Here it is shown how one of 11 crystals that contain tin can be found with a band gap within 0.06 eV of 2.51 eV. Each calculation is made with G0W0@PBE in VASP and covers a single candidate. For the relaxation of the crystal structures, which was done before these calculations, PBE+D3(BJ) had been used.

The table below gives the known mean atomic mass of all candidates.

```
candidate  structure  mean atomic mass (u)
SnSe2           Ibam                 92.22
Sn2SeS3           Cm                 68.76
SnS2           I-42d                 60.94
SnSeS         P2_1/m                 76.58
PtSnSe2S2         Pm                 89.31
PtSnS4          C2/m                 73.67
Sn2Se3S         P3m1                 84.40
SiSnS4         P-4m2                 45.84
PtSn2S6        P-3m1                 69.43
SnS2           Fd-3m                 60.94
ZnSnO2          P4mm                 54.02
```

Among crystals that contain tin, a higher mean atomic mass has mostly been found together with a smaller band gap in earlier results. The search is guided by this rule.

1. To begin with, the band gap of PtSnS4 is calculated. It is 1.38 eV.
2. A lower mean atomic mass should bring the value up, so SiSnS4 is chosen, with 45.84 u. Its result is 2.48 eV.

This result lies within the tolerance, and the search among the crystals is stopped here after two runs.